Goal: a density of 8.873 g/cm³ for HgTe (P3_221), within 0.008 g/cm³, by adjusting the biaxial strain in the (0001) plane. Calculations: PBE+D3, SIESTA 5.4.2. I have 0, +0.75, +1.5 and +2.25 % to choose from when setting up runs, and nothing in between.

I started at 0 %, which gives 8.929 g/cm³. The result so far is too high. Since stretching a crystal usually lowers its density, I moved to +1.5 %, which gives 8.815 g/cm³.

By a straight line through the two latest results the target lies at about +0.74 %. At +0.75 %, the closest available, I get 8.868 g/cm³. That is close enough to 8.873 g/cm³, so I ended the search here.

Below is the full list of runs, in the same order as I carried them out.

```
strain (%)  density (g/cm³)
0                     8.929
1.5                   8.815
0.75                  8.868
```